The following runs, performed with SevenNet-l3i5+D3(BJ) in SevenNet, seek the thickness of a film with (100) faces that brings the mean nearest-neighbour distance of Al2O3 (Pbcn) to 1.8460 Å, with a tolerance of 0.0010 Å. Calculations are available only at the following settings: 3.5, 7.1, 10.6 and 14.2 Å.

At 3.5 Å, the initial calculation yields 1.8259 Å. At the extreme setting used first, the value was too low. This leaves only the settings on one side to be tried. The run at 7.1 Å gives 1.8270 Å. The last step moved the value in the right direction but not far enough, so the next run is made further on, at 10.6 Å. It gives 1.8411 Å. The direction of the last step was correct, but its size was too small. Continuing in the same direction, the run at 14.2 Å gives 1.8461 Å. The deviation from the target is within the tolerance, and the search stops here.

The table that follows gathers all of the runs described above, in their original order.

```
thickness (Å),mean nearest-neighbour distance (Å)
3.5,1.8259
7.1,1.8270
10.6,1.8411
14.2,1.8461
```